Search across 13 films that contain germanium. Target electron affinity: 3.1 eV ± 0.1 eV. Each candidate is run with r2SCAN in the unnamed code. Earlier calculations supply band gap for all candidates, listed below.

| candidate | crystal structure | film | band gap (eV) |
|---|---|---|---|
| SiGe(11-20) | P-6m2 | 11.7 Å, H-capped | 1.3 |
| MgGeO3(0001) | R-3 | 13.9 Å | 4.6 |
| HfNiGe(110) | half-Heusler | 12.3 Å | 0.2 |
| SiGe5(010) | Imm2 | 6.0 Å, H-capped | 1.7 |
| Ge3Sn(10-10) | P-3m1 | 7.2 Å, H-capped | 0.8 |
| GeSn4Te4Se(11-20) | R3m | 4.3 Å | 1.1 |
| Si2GeC(11-20) | P3m1 | 6.8 Å | 0.3 |
| Ge2SnC3(010) | Imm2 | 5.0 Å, H-capped | 2.9 |
| ZnGeO3(100) | Pnma | 5.1 Å | 2.0 |
| MgAg2GeTe4(100) | I-42m | 12.7 Å | 0.5 |
| Sr3Ge2PbCl12(11-20) | – | 8 Å, Ge at the surface | 3.6 |
| HgGeS(11-20) | P3m1 | 8.9 Å | 0.9 |
| GeSn2C(100) | Pmn2_1 | 3.9 Å | 1.0 |

Among films that contain germanium, earlier results link a larger band gap to a smaller electron affinity in most cases. The search uses this to pick the next candidate.

Starting point GeSn4Te4Se(11-20), result 3.8 eV. Result too high. Next candidate ZnGeO3(100), band gap 2.0 eV, larger than before. Result 4.6 eV. ZnGeO3(100) goes the wrong way. Band gap alone does not decide the outcome. Result too high. Next candidate Sr3Ge2PbCl12(11-20), band gap 3.6 eV, larger than before. Result 3.1 eV. The result is close enough to 3.1 eV, so this crystal is the one. Search finished.